**Finding the share of Mg replaced by Zn that gives Mg2Si (antifluorite) a desired volume per atom**

At which share of Mg replaced by Zn does the volume per atom of Mg2Si (antifluorite) come to 18.555 Å³, within 0.200 Å³? We settle this by calculations with HISS in the unnamed plane-wave code. Calculations are available only at the following settings: 0, 25, 50, 87.5 and 100 %.

We begin at 100 % and obtain 16.889 Å³. The opening run was placed at the edge of the range of settings. Its result fell short of the target, which leaves only the settings on one side to explore. Moving to 87.5 % gives 17.371 Å³. The last two runs, joined by a straight line, suggest about 57 %. We therefore try 50 %, the nearest available setting, which gives 18.681 Å³. That is close enough to the target of 18.555 Å³, and the search stops.